Search for AlInAsP (Pmm2): at what share of As replaced by Sb is the volume per atom equal to 27.59 Å³, within 0.10 Å³? Each run is a PBE calculation in VASP. Runs are available only at 0, 33.3, 66.7 and 100 %.

The search starts at 0 %. The result is 24.80 Å³. First run: extreme setting, value too low. Remaining settings lie on one side. Run at 66.7 % gives 26.73 Å³.

A straight line through the last two runs reaches the target at about 96 %. The nearest setting available is 100 %. It gives 27.59 Å³. That is close enough to 27.59 Å³. Search done after three runs.